We go through 15 crystals that contain silver one at a time, computing the volume per atom with PET-OMat-S+D3(BJ) in UPET, until one lands within 0.900 Å³ of 15.398 Å³.

The mean atomic mass is already known for every candidate:

| candidate | structure | mean atomic mass (u) |
|---|---|---|
| K2VAgTe4 | Fddd | 93.43 |
| CoAgO2 | R-3m | 49.70 |
| GaAgBr4 | C2/m | 82.87 |
| TaNbAg2O6 | R3 | 58.56 |
| AlAgS2 | R-3m | 49.74 |
| AlAgO2 | P6_3/mmc | 41.71 |
| Al5AgS8 | F-43m | 35.66 |
| AlAgHg2Te4 | I-42m | 130.80 |
| InAgO2 | R-3m | 63.67 |
| AlGaCuAgTe4 | I-4 | 97.32 |
| K2Ag4IBrCl4 | Pm | 71.52 |
| YAgTeSe | R3m | 100.84 |
| BaAg2S2 | P-3m1 | 83.44 |
| K2GaAgF6 | Fm-3m | 36.98 |
| Hf2AgIrSn2 | R3m | 149.08 |

Earlier results for crystals that contain silver show that those with a higher mean atomic mass mostly have a larger volume per atom. This guides the choice of candidates. Starting candidate AlAgO2. Result: 11.053 Å³. Below target, so a higher mean atomic mass is next: InAgO2 (63.67 u) gives 14.990 Å³. That settles it. This crystal is the one sought, found after two runs.